Finding the biaxial strain in the (0001) plane that gives TaNb3N4 (P-6m2) the wanted density

The question here is at which biaxial strain in the (0001) plane the density of TaNb3N4 (P-6m2) reaches 9.677 g/cm³, within 0.020 g/cm³. I answer it with calculations using PBE in VASP. Runs are possible only at the following settings: -0.75, 0, +0.75 and +1.5 %.

The run at 0 % comes out at 9.789 g/cm³. So far the result is too high. It is known that stretching a crystal usually lowers its density. That points to +1.5 % as the next setting, and it gives 9.551 g/cm³. A straight line through the last two runs reaches the target at about +0.71 %. The nearest available setting is +0.75 %, which gives 9.670 g/cm³. This meets the target of 9.677 g/cm³ within the tolerance, which ends the search.